We wanted to find the strain along [11-20] under uniaxial stress at which CaMg2Bi2 (P-3m1) had a density of 5.807 g/cm³, give or take 0.008 g/cm³. For that we ran PBEsol in Quantum ESPRESSO 7.5. Only the settings -4.5, -3, -1.5 and 0 % are admissible for the calculations.

To begin with we ran at 0 %, and the result was 5.713 g/cm³.
Since stretching a crystal usually lowers its density, and our value was too low, we went to −3 % next. It came out at 5.791 g/cm³.
The last change helped but fell short, so the next run went further, at −4.5 %, and gave 5.831 g/cm³.
We ran out of settings without a match. The neighbouring settings −4.5 % and −3 % bracketed 5.807 g/cm³, yet both results missed the tolerance. Of the two, −3 % came closest, at 5.791 g/cm³. Drawing a straight line between them put the target at roughly −3.6 %.